The aim is to find, among 10 crystals of space group Cm, a crystal whose formation energy is −1.64 eV/atom, to within 0.10 eV/atom. Candidates are calculated one after the other using PBEsol in ABINIT.

Below is the mean atomic mass of each candidate, known beforehand.

```json
[
  {"candidate": "Sn2Bi2Te4Se", "mean atomic mass (u)": 138.31},
  {"candidate": "GaAlSb2", "mean atomic mass (u)": 85.06},
  {"candidate": "GaInH6N2F6", "mean atomic mass (u)": 20.79},
  {"candidate": "GaAlP2", "mean atomic mass (u)": 39.66},
  {"candidate": "Al3AsP2", "mean atomic mass (u)": 36.30},
  {"candidate": "NbVO4", "mean atomic mass (u)": 34.64},
  {"candidate": "HfAl2MoO8", "mean atomic mass (u)": 38.03},
  {"candidate": "Y2VGaO7", "mean atomic mass (u)": 37.32},
  {"candidate": "GaInO3", "mean atomic mass (u)": 46.51},
  {"candidate": "GaAlAs2", "mean atomic mass (u)": 61.64}
]
```

As a guide, earlier results show that crystals of space group Cm with a higher mean atomic mass mostly have a higher formation energy. First up is Sn2Bi2Te4Se, with a result of −0.22 eV/atom. That is above the target. Next comes GaAlSb2, with a lower mean atomic mass of 85.06 u, and it gives −0.12 eV/atom. The result for GaAlSb2 moved away from the target, against the rule of thumb, so the mean atomic mass is not all that counts. The search goes on. To bring the value down, a crystal with a lower mean atomic mass is needed. HfAl2MoO8, with a mean atomic mass of 38.03 u, gives −2.78 eV/atom. A linear estimate based on the last two results gives a mean atomic mass of about 58.19 u. Since GaAlAs2 is nearest among those left, at 61.64 u, it is calculated next and gives −0.37 eV/atom. A straight line through the last two results puts the target at a mean atomic mass of about 49.20 u. Of the candidates left, GaInO3 comes nearest, at 46.51 u, and gives −1.68 eV/atom. That matches −1.64 eV/atom within the tolerance, so this crystal is the one sought, found after five runs.